**Screening crystals that contain aluminium for a given Young's modulus**

Among 13 crystals that contain aluminium, one with a Young's modulus of 117 GPa, within 10 GPa, is sought. Calculations use PET-OMat-S in UPET, for one candidate at a time.

Earlier calculations provide the mean nearest-neighbour distance for each candidate, as listed in the table.

| candidate | structure | mean nearest-neighbour distance (Å) |
|---|---|---|
| AlGa3InP5 | R3m | 2.3955 |
| YAl3N4 | Cmmm | 2.0928 |
| AlFe6AsN2 | I-42m | 2.0124 |
| Al2GaIn3N6 | Cm | 1.9768 |
| AlGaMo6 | Pm-3 | 2.5463 |
| Al4NiCu2Ag | Pmmm | 2.5777 |
| Al3CoPtIr | P4mm | 2.5607 |
| Al3In2Bi5 | R3m | 2.8255 |
| AlFeBi2O6 | R3 | 2.0215 |
| Al4CuRh | P4/mmm | 2.5407 |
| Al3Ga2Sb2As3 | Cm | 2.5242 |
| Al3WN4 | P2/m | 2.0389 |
| Al2Cu2Ag | R3m | 2.6155 |

Among crystals that contain aluminium, earlier results link a larger mean nearest-neighbour distance to a lower Young's modulus in most cases. This guides the search.

The search begins with AlFe6AsN2, which gives a Young's modulus of 177 GPa.

The result is too high. We turn to a larger mean nearest-neighbour distance and choose YAl3N4 (2.0928 Å). It yields 330 GPa.

The calculation for YAl3N4 moved away from the target. So the rule based on the mean nearest-neighbour distance does not always hold. The search proceeds. Since the result is too high, Al3In2Bi5 comes next. Its mean nearest-neighbour distance of 2.8255 Å is larger. The calculation gives 43 GPa.

A straight line through the last two results puts the target at a mean nearest-neighbour distance of about 2.6366 Å. Of the crystals left, Al2Cu2Ag comes nearest, with 2.6155 Å. It gives 83 GPa.

The last two results define a straight line. It meets the target at a mean nearest-neighbour distance of about 2.4370 Å. AlGa3InP5, at 2.3955 Å, is nearest among those left. It yields 109 GPa.

This crystal meets the target of 117 GPa. No more candidates need testing.